### Finding the biaxial strain in the (001) plane that gives Zn2CdS3 (I-4m2) a desired in-plane stress

The question addressed here is at which biaxial strain in the (001) plane the in-plane stress of Zn2CdS3 (I-4m2) reaches −1.60 GPa, within 0.10 GPa, and it is answered by PET-OMat-S calculations in UPET. Calculations are available only at -2, -1, +1 and +2 %, so the answer can be given only in terms of these settings.

The search begins at −1 %, where the calculation yields −0.76 GPa. The value obtained so far is too high, and since more stretching needs more tensile stress, the next run was placed at −2 %, which gave −1.55 GPa. With this value inside the tolerance, the search is complete, having taken two runs in total.